RbAgAu6S4 (Cm): the strain along [010] under uniaxial stress required for a given density

For RbAgAu6S4 (Cm), the strain along [010] under uniaxial stress was sought at which the density equals 7.381 g/cm³, within 0.008 g/cm³. The answer was obtained from PBE calculations in GPAW. No runs can be made at settings other than -2, -1, 0, +1 and +2 %.

The search was started at 0 %, where 7.452 g/cm³ was obtained. The run so far gave a value that is too high, and stretching a crystal usually lowers its density. This points towards +2 %, which was run next and gave 7.376 g/cm³. This lies within the tolerance, and the search was stopped after two runs. Exactly 7.381 g/cm³ would be obtained at about +1.87 %, as estimated by interpolation between the runs.